## The density as a criterion for choosing among crystals of two elements

This section searches 13 crystals of two elements for a density of 4.6 g/cm³, with a tolerance of 0.3 g/cm³. The calculations use LDA in VASP 6.6.1 and proceed candidate by candidate. The mean atomic mass of every candidate is already known. The table lists it.

```
candidate         mean atomic mass (u)
RhTc (WC type)                   100.0
Mo3Se4 (R-3)                      86.2
Nb3Pd (Cmmm)                      96.3
LaBi (CsCl type)                 173.9
KI (NiAs type)                    83.0
PtIr (R-3m)                      193.7
Ti2H (Pn-3m)                      32.2
BaSn5 (P6/mmm)                   121.8
PtS2 (rutile)                     86.4
CuAs (NiAs type)                  69.2
RbGe (wurtzite)                   79.0
PtS (P4_2/mmc)                   113.6
FeS2 (Pa-3)                       40.0
```

In earlier results for crystals of two elements, the mean atomic mass and the density mostly rise together, so a higher mean atomic mass points to a higher density. This rule informs the choice.

Starting with PtS, we obtain 10.5 g/cm³. The result exceeds the target. We therefore turn to CuAs, whose mean atomic mass of 69.2 u is lower. Its value is 7.6 g/cm³. Too high a result points to a crystal with a lower mean atomic mass. The choice is FeS2, with 40.0 u. It yields 5.4 g/cm³. This is too high, so a crystal with a lower mean atomic mass comes next. It is Ti2H, with a mean atomic mass of 32.2 u, and it gives 4.5 g/cm³. This lies within the tolerance. This crystal is the one that was sought.